The aim of this search is to find which of 14 films that contain arsenic has an ionisation energy of 3.146 eV, within 0.090 eV. The ionisation energy is calculated for one candidate at a time with r2SCAN in the unnamed plane-wave code.

The mean nearest-neighbour distance of each candidate is known from earlier calculations and is listed below.

```
candidate           crystal structure    film  mean nearest-neighbour distance (Å)
Al2In3As5(11-20)                  R3m   6.3 Å                                2.531
BaCd2As2(10-11)                 P-3m1  10.4 Å                                2.791
In2CuAsSe2(100)                 I-4m2   8.4 Å                                2.503
SrRu2As2(100)                  I4/mmm   4.2 Å                                2.549
Ba2MgAs2(100)                  Cmc2_1   6.8 Å                                2.848
LaAs2(001)                     P2_1/c  15.2 Å                                2.668
Al2GaIn2As5(11-20)                R3m   6.2 Å                                2.494
AlGaAsN(11-20)                   P3m1   7.2 Å                                1.993
Al5SbAs3P(11-20)                  R3m   6.1 Å                                2.431
CoAs2O6(10-11)                  P-31m   6.1 Å                                1.799
In3AsP2(11-20)                   P3m1  10.5 Å                                2.553
Sr2ZnAsP(110)                  Cmc2_1  16.3 Å                                2.654
Ga5As3P2(11-20)                   R3m   5.9 Å                                2.387
KAg2AsO4(100)                   I-42m   5.9 Å                                1.950
```

Earlier results for films that contain arsenic show that those with a larger mean nearest-neighbour distance mostly have a lower ionisation energy, and this guides the choice of candidates. The search started from Ga5As3P2(11-20), for which the calculated ionisation energy is 5.413 eV. Because the result is too high, a candidate with a larger mean nearest-neighbour distance followed, namely Ba2MgAs2(100) with 2.848 Å. The calculated value is 3.205 eV. This identifies the crystal sought, and no further candidates need to be examined.